Finding the share of S replaced by Se that gives HgS (zinc blende) a chosen maximum zone-centre vibration frequency

This section describes how I searched for the share of S replaced by Se at which the maximum zone-centre vibration frequency of HgS (zinc blende) equals 270 cm⁻¹ within 4 cm⁻¹, with calculations at the PBEsol level in VASP 6.6.1. Only 0, 25, 50, 75 and 100 % can be used as settings.

At 50 %, the first calculation yields 254 cm⁻¹.

Because the result is too low and a single point gives no direction, the next run was at 0 %. It yields 271 cm⁻¹.

That is close enough to the target of 270 cm⁻¹, and no further runs were needed.